# Share of V replaced by Hf as a route to a target lattice parameter b in VSiGe (F222)

At what share of V replaced by Hf does the lattice parameter b of VSiGe (F222) reach 8.547 Å within 0.020 Å? Runs with SevenNet-0 in SevenNet settle this. Calculations are available only at 0, 25, 50, 75 and 100 %, so the answer must be chosen from these settings.

In the first run, at 25 %, the value obtained is 8.225 Å. The value is too low so far, and the direction of change is not yet known, so 75 % is tried next. The result is 8.460 Å.

A straight line through the two latest results gives about 94 % for the target. The nearest available setting, 100 %, yields 8.547 Å. The target of 8.547 Å is thereby reached within the tolerance, after three runs in total.

The following table summarizes every run in the sequence in which it was carried out.

| share replaced (%) | b (Å) |
|---|---|
| 25 | 8.225 |
| 75 | 8.460 |
| 100 | 8.547 |